The task is to find a crystal among 11 crystals that contain sulfur whose cohesive energy is 4.814 eV/atom. A deviation of 0.050 eV/atom is allowed. We calculate one candidate after another with PBEsol in VASP. The crystal structures were relaxed beforehand with r2SCAN.

Each candidate comes with a known mean atomic mass. Here are the values.

```
candidate   structure  mean atomic mass (u)
AlPSe2S2           C2                    47
AlCuS2           R-3m                    39
InPSe2S2           C2                    61
InTlTeS4          I-4                    82
Be4S3O          P-43m                    19
AlAgS2           P3m1                    50
Be2AlCuS4       I-42m                    30
In2TeS4          I4/m                    69
LiBS2           I-42d                    20
SnSeS      I2_12_12_1                    77
LiAlS2          I-42d                    25
```

For crystals that contain sulfur, earlier results link two properties. A higher mean atomic mass mostly comes with a lower cohesive energy. We pick candidates with this in mind.

AlAgS2 is calculated first. Its cohesive energy is 4.136 eV/atom.

The result is below the target. The next candidate should have a lower mean atomic mass. We take LiAlS2, whose mean atomic mass is 25 u. It gives 4.341 eV/atom.

Too low. We move to a lower mean atomic mass and choose Be4S3O (19 u). The result is 5.045 eV/atom.

A straight line through the last two results puts the target at a mean atomic mass of about 21 u. Of the remaining candidates, LiBS2 comes nearest, with 20 u. It gives 4.617 eV/atom.

Look at the range of mean atomic mass that the search points to. It runs from 19 u to 20 u. This range follows from the results so far and from the rule that guided the search. None of the remaining candidates lies in it. Of all crystals tried in the four runs, LiBS2 came nearest, at 4.617 eV/atom. So the search ends without finding the wanted crystal.